The question here is which of 11 crystals that contain tin has a degree of spin polarisation near the Fermi level of 59.16 %, within 3.00 %, where the degree of spin polarisation near the Fermi level is calculated with PBE+D3(BJ) in the unnamed plane-wave code one candidate at a time. Earlier calculations already give the volume per atom of each candidate, as listed in the table below.

| candidate | volume per atom (Å³) |
|---|---|
| VSnSe4 (P3m1) | 22.61 |
| CuSnO2 (Imma) | 16.71 |
| VSn2Se2S4 (P3m1) | 21.63 |
| VSn2Se3S3 (P3m1) | 22.07 |
| TiVSnS6 (Cm) | 18.96 |
| VSn2S6 (P-3m1) | 20.62 |
| VSnSe4 (P-3m1) | 22.38 |
| NbVSnS6 (Cm) | 19.24 |
| VSnTe4 (P3m1) | 27.66 |
| VSnS4 (C2/m) | 19.55 |
| VSnS4 (P2/m) | 19.51 |

The choice is guided by a pattern seen in earlier results for crystals that contain tin: a larger volume per atom mostly comes with a higher degree of spin polarisation near the Fermi level.

Starting with TiVSnS6, the degree of spin polarisation near the Fermi level is 36.54 %.

Below target. The next choice is VSn2Se2S4, with a larger volume per atom of 21.63 Å³. Its result is 80.12 %.

Drawing a straight line through the two latest results suggests a volume per atom of roughly 20.35 Å³. The closest remaining crystal is VSn2S6, at 20.62 Å³, which yields 85.78 %.

The value for VSn2S6 moved against the expected direction, so the volume per atom is not all that counts here. We proceed with the remaining candidates. Because the result is too high, we choose NbVSnS6 next, whose volume per atom of 19.24 Å³ is smaller. Its value is 16.71 %.

A linear estimate based on the last two results points to a volume per atom of about 20.09 Å³. Among the candidates still open, VSnS4 (C2/m) (19.55 Å³) is nearest, giving 58.22 %.

With this result the search is complete, as this crystal is the one we set out to find.